ZrTiPb2O6 (Pmm2): the shear strain between [001] and [100] is sought at which the mean nearest-neighbour distance equals 2.034 Å within 0.001 Å. Runs use PBE in VASP. The available settings are limited to 0, +1.5, +3 and +4.5 %.

At 0 % the result is 2.044 Å. Run one sat at the edge of the available settings and came out too high. With one side left to search, +3 % is next. Result: 2.026 Å. From a straight line through the two latest results, the target is expected near +1.7 %. At +1.5 %, the nearest setting available, the result is 2.034 Å. The target is 2.034 Å, and this result is within tolerance. The search ends after three runs.